# Al4TeSe2S (single layer): adjusting the biaxial strain in its plane to set the film height

The question is at which biaxial strain in its plane the film height of Al4TeSe2S (single layer) reaches 5.070 Å, within 0.010 Å. I answered it with LDA calculations in VASP. Only 0, +1.5, +3 and +6 % are available as settings for the runs.

The first run, at 0 %, gives 5.135 Å. The first result, taken at the outermost setting, exceeded the target. The search can only move one way from there, so +3 % followed, giving 5.013 Å. Linearly, the last two runs point to about +1.6 %. The nearest setting is +1.5 %, and the calculation there gives 5.074 Å. The value is acceptably close to 5.070 Å, so no further runs are needed.